The task is to find, among 13 crystals of space group Pmm2, one whose density equals 5.218 g/cm³ within 0.200 g/cm³. Calculations with LDA in CP2K 2026.2 are done one candidate at a time.

We already know the mean atomic mass of all candidates. It is listed below.

| candidate | mean atomic mass (u) |
|---|---|
| TiAlCu6 | 57.0 |
| Co2Ni2AsP3 | 50.4 |
| AlGaIn2Sb4 | 101.7 |
| Si3GeSnC3 | 39.0 |
| AlGa7Sb8 | 93.1 |
| AlGa3SbN3 | 50.0 |
| MgZnI2Br2 | 83.9 |
| Si7Ge | 33.7 |
| InBAsP | 57.9 |
| Al5GaP6 | 32.5 |
| Zn4TeSe3 | 78.3 |
| Mg4Te3Se | 69.9 |
| Mg6Te2SeS3 | 48.0 |

Earlier results for crystals of space group Pmm2 show a pattern. Those with a higher mean atomic mass mostly have a higher density. This guides the choice of candidates.

The search starts with Co2Ni2AsP3, which gives 6.975 g/cm³. The value is too high. A lower mean atomic mass is called for, so Al5GaP6 comes next (32.5 u). The result is 2.707 g/cm³. A straight line through the last two results puts the target at a mean atomic mass of about 43.0 u. Of the remaining candidates, Si3GeSnC3 comes nearest, at 39.0 u. It gives 4.821 g/cm³. The value is too low. A higher mean atomic mass is called for, so Mg6Te2SeS3 comes next (48.0 u). The result is 3.044 g/cm³. Against expectation, Mg6Te2SeS3 moved away from the target. The mean atomic mass is a useful guide, but not a complete one. We proceed. With the result below the target, AlGa3SbN3 follows, having a mean atomic mass of 50.0 u, which is higher. Its result is 5.407 g/cm³. The result matches the target of 5.218 g/cm³. This crystal is the one sought.